Finding a crystal with a chosen band gap among crystals of space group R3

The band gap should be 1.78 eV, within 0.10 eV. Candidates: 17 crystals of space group R3, calculated in turn with r2SCAN+rVV10 in the unnamed plane-wave code.

Earlier calculations give the formation energy of each candidate:

| candidate | formation energy (eV/atom) |
|---|---|
| ZnIn2SnO6 | −1.84 |
| AlIn3O6 | −2.22 |
| Mg4SiGeSn2O12 | −2.49 |
| ScIn3O6 | −2.38 |
| SnSb2O6 | −1.37 |
| LaGaB2O6 | −2.81 |
| PtIClO8 | 0.08 |
| Cr2SiGeSe6 | −0.62 |
| CoNi3Si4 | −0.44 |
| GaIn3O6 | −1.94 |
| Hf3Te5Se | −1.07 |
| AlGa5As6 | −0.46 |
| PdIClO8 | 0.03 |
| NiIClO8 | −0.25 |
| Co3Si4Ge | 0.10 |
| KNaTaNbO6 | −2.86 |
| Ti3Te5Se | −0.91 |

For crystals of space group R3, earlier results link formation energy and band gap: where the formation energy is higher, the band gap is mostly smaller. This sets the order of the search. CoNi3Si4 is calculated first and gives 0.00 eV. To bring the value up, ZnIn2SnO6 is chosen for its lower formation energy (−1.84 eV/atom). Result: 1.88 eV. This crystal matches the target within the tolerance, which ends the search after two runs.